Among 12 crystals of space group I4_1/amd, you look for an elastic constant C12 of 91.2 GPa, with a tolerance of 4.0 GPa. The calculations run one by one in the unnamed code with r2SCAN. For each candidate we already know the mean nearest-neighbour distance from previous calculations, as the table shows.

| candidate | mean nearest-neighbour distance (Å) |
|---|---|
| TiNbC2 | 2.1848 |
| TiB | 2.1006 |
| SrWO4 | 1.9020 |
| ThGeO4 | 1.8572 |
| MnB | 1.9931 |
| MoB | 2.0892 |
| ZrO2 | 2.0731 |
| TiO2 | 1.9328 |
| SnO2 | 2.0549 |
| HfNbC2 | 2.2750 |
| Co3Ni2Pt | 2.4781 |
| ThSiO4 | 1.7604 |

Among crystals of space group I4_1/amd, those with a larger mean nearest-neighbour distance mostly have a higher elastic constant C12 in earlier results, and this guides our choice. The first candidate is SrWO4, and its elastic constant C12 comes out as 24.2 GPa. Since the value falls short of the target, TiNbC2 comes next, with a larger mean nearest-neighbour distance of 2.1848 Å. It gives 119.5 GPa. A straight line through the last two results puts the target at a mean nearest-neighbour distance of about 2.1008 Å. Of the candidates left, TiB comes nearest with 2.1006 Å, and it gives 90.6 GPa. With 90.6 GPa, TiB is close enough to 91.2 GPa, and you stop after three runs.